**Finding the pressure that gives B6PN5 (R32) a chosen band gap**

The question here is at which pressure the band gap of B6PN5 (R32) comes to 1.75 eV, to within 0.01 eV. Calculations with optB88-vdW in VASP 6.6.1 are used to find it. The crystal structures used here had been relaxed beforehand with rev-vdW-DF2. Keep in mind that runs are possible at 0, 1, 2 and 4 GPa and at no other settings.

We start with 0 GPa and obtain 1.84 eV. Too high at the first, end-of-range setting. That leaves settings on one side only. The next, 1 GPa, gives 1.79 eV. If we draw a straight line through the last two results, it meets the target near 1.8 GPa. We therefore run at 2 GPa, the closest available setting, and obtain 1.76 eV. This is within the tolerance, so the search ends here.

Let us collect the runs from this section in one table, keeping the order in which they were done.

\begin{tabular}{lr}
\hline
pressure (GPa) & band gap (eV) \\
\hline
0 & 1.84 \\
1 & 1.79 \\
2 & 1.76 \\
\hline
\end{tabular}